# Dependence of the surface energy of WSiGe (I4mm) on thickness of a film with (110) faces

For WSiGe (I4mm), the thickness of a film with (110) faces is sought at which the surface energy equals 1.87 J/m² within 0.01 J/m². All runs use PBE in GPAW 26.7.0. Of all possible settings, only 4.6, 6.9, 9.2 and 11.5 Å are covered by calculations.

The search begins at 9.2 Å, with a result of 1.93 J/m². The result exceeds the target. To find the direction, a second run follows at 11.5 Å and yields 1.96 J/m².

With the previous step in the wrong direction, the run at 6.9 Å follows and returns 1.91 J/m². The last step went the right way but not far enough, so the next run goes further, to 4.6 Å. It gives 1.87 J/m². The search is complete after four runs, since the result lies within the tolerance.